For TiSi3O8 (P3m1), the biaxial strain in the (10-10) plane is varied until the volume per atom reaches 19.22 Å³, within 0.04 Å³. Each value comes from PBEsol in Quantum ESPRESSO. The calculations can be run at 0, +1.5, +3 and +4.5 % and at no other settings.

We start at +1.5 % and obtain 18.99 Å³. So far the result is too low. It is known that stretching a crystal usually gives it more volume, so +3 % is the next setting to try. It gives 19.25 Å³. That is close enough to the target of 19.22 Å³, and no further runs are needed.